# Search for the thickness of a film with (10-10) faces at which InAs (wurtzite) reaches a target ionisation energy

This section describes a search for the thickness of a film with (10-10) faces that brings the ionisation energy of InAs (wurtzite) to 4.869 eV, with a tolerance of 0.009 eV. All runs use PBEsol in VASP. Calculations can be performed only at 3.7, 7.4, 11.1 and 14.9 Å.

The initial setting is 7.4 Å, for which the calculation gives 4.916 eV. As the value exceeds the target and the direction of change is not yet known, a further run at 11.1 Å is carried out. It yields 4.871 eV. The target is met at 11.1 Å, where the value is 4.871 eV. The search required two runs.